Target: a substitution energy of 2.6 eV, within 0.1 eV, among 11 lead-doped crystals. Each candidate is calculated in turn with r2SCAN+rVV10 in the unnamed code.

The distance to the site's neighbours of each candidate is known from earlier calculations:

| candidate | crystal structure | defect | mean distance to neighbours (Å) |
|---|---|---|---|
| BaCu2O2 | I4_1/amd | Pb-doped, cell of 30 atoms | 2.43 |
| LaYAl2O6 | R32 | Pb-doped, cell of 40 atoms | 2.21 |
| Ba2SnO4 | I4/mmm | Pb-doped, cell of 35 atoms | 2.15 |
| ScInO3 | R3c | Pb-doped, cell of 40 atoms | 2.34 |
| Sb2Te2Se | R-3m | Pb-doped, cell of 35 atoms | 3.11 |
| GeSb4Te6S | P-3m1 | Pb-doped, cell of 36 atoms | 3.18 |
| Sb2TeSe2 | R3m | Pb-doped, cell of 35 atoms | 3.05 |
| CaAl2 | cubic Laves | Pb-doped, cell of 48 atoms | 2.95 |
| BaCuSi2P3 | P2_1/m | Pb-doped, cell of 28 atoms | 2.63 |
| AlIn3P4 | P-42m | Pb-doped, −2.4% biaxial strain in the (001) plane, cell of 32 atoms | 2.68 |
| Rh | fcc | Pb-doped, cell of 27 atoms | 2.74 |

For lead-doped crystals, earlier results show that a larger distance to the site's neighbours mostly goes with a lower substitution energy, and the choice of candidates follows this. We start with Pb-doped LaYAl2O6, which gives 9.4 eV. To lower the result, Pb-doped Sb2TeSe2 is chosen for its larger distance to the site's neighbours of 3.05 Å. It gives −0.5 eV. The last two results, joined by a straight line, point to a distance to the site's neighbours of about 2.79 Å. The nearest candidate left is Pb-doped Rh (2.74 Å), which gives 0.9 eV. A straight line through the last two points meets the target at a distance to the site's neighbours of about 2.36 Å, so Pb-doped ScInO3 (2.34 Å) is next. It gives 2.7 eV. The result is within tolerance, and the search ends with this crystal after four runs.